One candidate at a time, HSE06@PBE calculations in GPAW give the ionisation energy of 15 films that contain fluorine, until one reaches 8.613 eV within 0.300 eV. These calculations start from structures relaxed with another method, r2SCAN. The table below collects the band gap of all candidates, as obtained in earlier calculations.

```
candidate      crystal structure    film  band gap (eV)
BaCdSbF(100)              P4/nmm   9.1 Å           1.29
PbF2(001)               P4_12_12  12.1 Å           5.47
SrAgSF(100)               P4/nmm   8.1 Å           1.92
KAsF6(11-20)                 R-3   7.4 Å           8.12
NaF(001)               rock salt  11.4 Å           7.79
RbF(001)               rock salt  14.4 Å           6.82
CaZnF4(001)               I4_1/a   8.2 Å           7.52
LiF(110)               rock salt  10.1 Å           8.04
RbAsF6(11-20)                R-3  11.4 Å           8.08
NaBF4(100)                  Cmcm   6.8 Å          10.12
ZnF2(001)                 rutile   4.7 Å           6.25
YOF(100)                  P4/nmm   3.8 Å           5.63
CsAsF6(11-20)                R-3   7.4 Å           8.31
CsSbF6(11-20)                R-3   3.8 Å           8.09
K2SiF6(110)                Fm-3m   5.7 Å           8.90
```

In films that contain fluorine, the ionisation energy is mostly higher when the band gap is larger, as earlier results show. The search uses this trend to pick candidates. For LiF(110), the first candidate, the result is 8.951 eV. To lower the result, the search moves to a smaller band gap, choosing NaF(001) (7.79 eV). Its result is 8.627 eV. That is within the tolerance, which ends the search with this crystal.